The mean nearest-neighbour distance of 13 crystals of 5 elements is calculated one by one with PBE in the unnamed plane-wave code until one comes within 0.03 Å of 2.52 Å. For every candidate, the mean atomic mass is known in advance. The values are as follows.

\begin{tabular}{lr}
\hline
candidate & mean atomic mass (u) \\
\hline
Zn3HgTe2SeS (Cm) & 95.37 \\
KLiNbSbO6 (R3) & 35.67 \\
Mg4Ti2SiGeO12 (R3) & 24.28 \\
NaLi3Nb2Sb2O12 (R3) & 33.26 \\
NaLaZrTiO6 (P2/m) & 39.70 \\
AlGa2In3As3P3 (P31c) & 69.05 \\
Cs4NbBiBr4Cl8 (C2/m) & 79.82 \\
LaMnCuIr2As12 (P-1) & 90.64 \\
K4Na2Al2As3P (Cm) & 42.67 \\
BaSrZrHfO6 (Pmmm) & 59.07 \\
Na12In2CuAgO8 (Amm2) & 33.54 \\
ScHfTiCuO6 (R3) & 43.09 \\
Sc2AlGaInN5 (Cm) & 37.15 \\
\hline
\end{tabular}

In earlier results for crystals of 5 elements, a larger mean nearest-neighbour distance is mostly found together with a higher mean atomic mass. This helps in picking the next candidate.

The first candidate is Cs4NbBiBr4Cl8, and its mean nearest-neighbour distance comes out as 2.81 Å.

This is too high, so a crystal with a lower mean atomic mass is next: BaSrZrHfO6, whose mean atomic mass is 59.07 u. It gives 2.26 Å.

The last two results, joined by a straight line, point to a mean atomic mass of about 68.88 u. Running AlGa2In3As3P3 (69.05 u), the nearest remaining, gives 2.50 Å.

This matches the target of 2.52 Å, so the search stops with this crystal.